The question is which pressure brings the volume per atom of SrZrAl2O6 (I-42m) to 9.73 Å³, within 0.02 Å³. Runs with LDA in SIESTA are used to find it. Runs could be carried out at 0, 2.5, 5 and 10 GPa and at no other setting.

The search begins at 0 GPa, which gives 9.84 Å³. The value obtained so far was too high. It is known that pressure lowers the volume per atom. The next run therefore used 2.5 GPa, on the side this points to. It gave 9.73 Å³. The target was 9.73 Å³, and this result lies within the tolerance. The search therefore ends.